**Which of the crystals of two elements reaches a given minimum direct gap**

The question here is which of 12 crystals of two elements reaches a minimum direct gap of 7.785 eV, within 0.200 eV. Candidates are calculated one after the other with G0W0@PBEsol, using VASP. Before these calculations, all structures were relaxed with a different method, r2SCAN. The table below lists the mean atomic mass of each candidate, which was known before the search began.

| candidate | structure | mean atomic mass (u) |
|---|---|---|
| RuS2 | Pa-3 | 55.06 |
| MgSe | zinc blende | 51.64 |
| CO2 | P3_121 | 14.67 |
| MgO | rock salt | 20.15 |
| Mg3Sb2 | P-3m1 | 63.29 |
| MgS | rock salt | 28.18 |
| MgSe | rock salt | 51.64 |
| ZrS2 | Pca2_1 | 51.78 |
| LiC | Immm | 9.48 |
| Al2O3 | Cmcm | 20.39 |
| TiO2 | I4_1/amd | 26.62 |
| NaN3 | R-3m | 16.25 |

Within crystals of two elements, previous results show an opposite trend between the two properties: as the mean atomic mass increases, the minimum direct gap mostly decreases. The next candidate is chosen with this in mind.

For the first candidate, Mg3Sb2, the calculation gives 1.647 eV. To bring the result up, the search picks a crystal with a lower mean atomic mass: MgO (20.15 u). It gives 7.366 eV. A linear estimate from the last two results places the target near a mean atomic mass of 16.99 u. The closest remaining candidate is NaN3, at 16.25 u. It gives 7.760 eV. The search stops here, since this crystal is the one that was looked for.